Among 14 crystals that contain copper, the aim was to find one with an elastic constant C44 of 115.52 GPa, within 4.00 GPa. Each candidate was calculated separately with PET-OMat-S in UPET.

For each candidate, the volume per atom was known from earlier calculations. The values were as follows.

| candidate | structure | volume per atom (Å³) |
|---|---|---|
| Ba2CuTeSe6 | I4/m | 29.345 |
| KCuWN2 | P-4m2 | 17.005 |
| CuAgSb2 | P-3m1 | 22.163 |
| AlCu2Ir | R3m | 13.066 |
| Ni2Cu3Au4Sn3 | P3m1 | 17.412 |
| CuSe | zinc blende | 20.714 |
| Co5NiCu2 | P4/mmm | 11.111 |
| GaCu2Ir | Heusler | 13.289 |
| Co2Cu2Ag | R3m | 12.748 |
| TiAl2Cu | R3m | 15.311 |
| CuGeTe2 | P4/mmm | 23.682 |
| AlCo2Cu | P3m1 | 11.991 |
| Al4CuIr5 | P4/mmm | 13.617 |
| CoCuPt | I4mm | 12.955 |

Earlier results for crystals that contain copper showed that those with a larger volume per atom mostly had a lower elastic constant C44, and this was used to guide the choice of candidates.

The first calculation was for CuGeTe2, and the result was 14.60 GPa.

Because the result was too low, the search turned to a smaller volume per atom. AlCo2Cu, with a volume per atom of 11.991 Å³, gave 58.22 GPa.

Since the result was below the target, I moved to a smaller volume per atom and took Co5NiCu2 (11.111 Å³). This gave 118.26 GPa.

This matched the target of 115.52 GPa, and the search was stopped.